**Target transverse strain for Zr2CoSi2 (C2/m): a scan over strain along [001] under uniaxial stress**

At which strain along [001] under uniaxial stress does Zr2CoSi2 (C2/m) have a transverse strain of 0.374 %, to within 0.040 %? We address this with r2SCAN calculations in VASP. Calculations could be carried out at -1.5, -0.75, +0.75 and +1.5 % and at no other settings.

We begin at +0.75 %. The result is -0.175 %. The result so far is too low. It is known that a crystal that is stretched in one direction usually shrinks across it. The next run therefore uses -0.75 %. It gives 0.188 %. Fitting a straight line to the last two runs points to about -1.52 %. We take -1.5 % as the nearest option. The result is 0.379 %. The tolerance is met, and the search stops after three runs.